### Search for a target transverse speed of sound among crystals with the Heusler structure

For 11 crystals with the Heusler structure, the question is which one reaches a transverse speed of sound of 2.03 km/s within 0.06 km/s. One candidate after another is calculated with PET-OMAD-S, using UPET.

Each candidate's mean nearest-neighbour distance, from earlier calculations, appears in the table below.

| candidate | mean nearest-neighbour distance (Å) |
|---|---|
| TiNbMo2 | 2.738 |
| ScNi2Sn | 2.673 |
| LaMg2Ag | 3.131 |
| TaAlRu2 | 2.650 |
| HfGaNi2 | 2.600 |
| TiInCu2 | 2.669 |
| VInFe2 | 2.549 |
| Sc2NiPd | 2.772 |
| HfAlPd2 | 2.751 |
| HfNi2Sn | 2.685 |
| Ga2CoRu | 2.529 |

Guided by earlier results for crystals with the Heusler structure, in which a larger mean nearest-neighbour distance mostly came with a lower transverse speed of sound, the search picks its candidates accordingly.

For the first candidate, HfNi2Sn, the transverse speed of sound comes out as 2.11 km/s. Because the last result is too high, HfAlPd2 is chosen next for its larger mean nearest-neighbour distance, 2.751 Å. It yields 1.49 km/s. A smaller mean nearest-neighbour distance is needed after this low result, and TiNbMo2, at 2.738 Å, is calculated next, giving 2.01 km/s. Since its value falls within the tolerance, this crystal is the one sought.